For GaIn5P6 (P3m1), the volume per atom should reach 25.162 Å³, within 0.080 Å³. The task is to find the biaxial strain in the (0001) plane at which this happens. Each run is a PET-OMat-S calculation in UPET. We were limited to runs at -2, -1, 0, +1 and +2 %.

I started at 0 %. This gives 25.524 Å³. So far the result is too high. Since stretching a crystal usually gives it more volume, the next setting should be −2 %. The run with −2 % gives 24.756 Å³.

A straight line through the last two runs reaches the target at about −0.9 %. The nearest available setting is −1 %. It gives 25.135 Å³. The target of 25.162 Å³ is met within the tolerance. The search took three runs.